The aim was to find the pressure that brings the density of Zr2Nb3C2N3 (R3m) to 7.66 g/cm³, within a tolerance of 0.02 g/cm³, on the basis of r2SCAN calculations carried out in VASP. Runs can be carried out only at 0, 3, 6 and 12 GPa, with no intermediate settings.

Starting at 6 GPa, we obtain 7.75 g/cm³. So far the value is too high. It is known that pressure raises the density, and the search therefore continues with 3 GPa, for which we obtain 7.67 g/cm³. Since this is within the tolerance, the search is complete after two runs.